For HfTe2 (CdI2 type), the pressure is adjusted until the Fermi velocity comes to 4.397 ×10⁵ m/s, within 0.020 ×10⁵ m/s. The Fermi velocity is calculated with LDA in FLEUR. Before these calculations, all structures had been relaxed with r2SCAN+D3(BJ). Runs are available only at 0, 0.5, 1 and 1.5 GPa.

Starting at 0 GPa, the calculation gives 4.243 ×10⁵ m/s. The starting setting was the most extreme one available. Its value fell short of the target. Settings on the far side do not exist, so the search moved the other way. With 1 GPa, the value is 4.561 ×10⁵ m/s. A straight line through the last two results meets the target near 0.48 GPa. The run at 0.5 GPa gives 4.400 ×10⁵ m/s. This value lies close enough to the target of 4.397 ×10⁵ m/s. The search is complete.